Screening crystals that contain gallium by band gap

The target is a band gap of 2.290 eV, with a tolerance of 0.040 eV, among 11 crystals that contain gallium. Each candidate is calculated separately with r2SCAN in VASP. The table lists the mean nearest-neighbour distance for each candidate, as obtained in earlier calculations.

\begin{tabular}{lrr}
\hline
candidate & structure & mean nearest-neighbour distance (Å) \\
\hline
Ga2SbP & Pm & 2.44 \\
GaCuTe2 & I4/mcm & 2.80 \\
AlGa4InAs5P & Cm & 2.44 \\
Ga2CdO4 & spinel & 2.03 \\
Al2Ga5In3Sb10 & Pm & 2.68 \\
Ga2AsBr & Pmn2\_1 & 2.46 \\
GaCuHg2S4 & I-42m & 2.37 \\
GaIn5Sb6 & P-4m2 & 2.80 \\
GaTlTeS & Fmmm & 2.84 \\
GaIn4B3Sb8 & P3m1 & 2.49 \\
V3Ga & Cmmm & 2.57 \\
\hline
\end{tabular}

The choice follows a trend seen in earlier results for crystals that contain gallium: those with a larger mean nearest-neighbour distance mostly have a smaller band gap.

The search begins with GaCuHg2S4, which gives 0.254 eV. The result is below the target, so I moved to a crystal with a smaller mean nearest-neighbour distance, namely Ga2CdO4 at 2.03 Å. It gives 2.299 eV. That is within the tolerance, so this crystal is the one being looked for.